**Finding among crystals that contain oxygen a crystal with a target electronic permittivity**

The target was an electronic permittivity of 6.04, with a tolerance of 0.10, and the candidates were 12 crystals that contain oxygen. Each run used PBE in Quantum ESPRESSO and covered a single candidate. All crystal structures had been relaxed beforehand with PBEsol.

The table below lists the band gap of each candidate, taken from earlier calculations.

| candidate | band gap (eV) |
|---|---|
| HfSnO4 (Cmmm) | 2.4 |
| AlBO3 (R-3c) | 5.9 |
| BeO (wurtzite) | 7.7 |
| SrCaTi2O6 (I-42m) | 2.3 |
| PbTiO3 (Amm2) | 1.9 |
| AlAsO4 (I-4) | 4.5 |
| LiNbO3 (R3c) | 3.5 |
| SrTiO3 (Amm2) | 2.0 |
| KTaO3 (cubic perovskite) | 2.2 |
| BaSrTi2O6 (Amm2) | 2.0 |
| ZnBe3O4 (I-42m) | 4.5 |
| SiO2 (fluorite) | 2.1 |

Earlier data on crystals that contain oxygen showed a larger band gap mostly paired with a lower electronic permittivity. The next candidate was chosen with this in mind. For the first candidate, ZnBe3O4, the calculation gave 3.44. Since the value was below the target, the search moved to a smaller band gap with PbTiO3, at 1.9 eV, which gave 7.36. According to a straight line through the two latest points, the target corresponded to a band gap near 2.8 eV. We chose HfSnO4, whose band gap of 2.4 eV came closest, and obtained 4.46. The linear estimate from the last two runs was a band gap of about 2.1 eV. Among the crystals left, SiO2, at 2.1 eV, was nearest, and its calculation gave 4.34. The rule of thumb failed for SiO2, whose result moved away from the target. Since band gap evidently did not settle the matter alone, we carried on. Since the value was below the target, the search moved to a smaller band gap with SrTiO3, at 2.0 eV, which gave 6.10. This crystal met the target within the tolerance, and the search ended after five runs.